We seek a crystal among 9 crystals of two elements with a mean nearest-neighbour distance of 2.775 Å, within 0.030 Å. The mean nearest-neighbour distance is computed for one candidate at a time. The calculations use PBE in VASP. We already know the mean atomic mass of every candidate. The table lists these values.

| candidate | structure | mean atomic mass (u) |
|---|---|---|
| ZrBe5 | R32 | 22.7 |
| TaRh3 | Cu3Au type | 122.4 |
| TiIn2 | I4/mmm | 92.5 |
| TiAl4 | R-3m | 31.2 |
| La3Pb | Cu3Au type | 156.0 |
| MgIn3 | Cu3Au type | 92.2 |
| AgTe | NiAs type | 117.7 |
| RhRu2 | Immm | 101.7 |
| Si5Sn3 | P3m1 | 62.1 |

Among crystals of two elements, a higher mean atomic mass mostly goes with a larger mean nearest-neighbour distance. Earlier results show this. We use it to pick the next candidate.

First candidate: ZrBe5, with a mean nearest-neighbour distance of 2.328 Å.

The result lies below the target. So we move to a higher mean atomic mass. Si5Sn3, with 62.1 u, gives 2.495 Å.

The linear estimate from the last two results is a mean atomic mass of about 128.2 u. The closest remaining candidate is TaRh3, with 122.4 u. Its result is 2.752 Å.

That is the crystal we wanted. The search took three runs.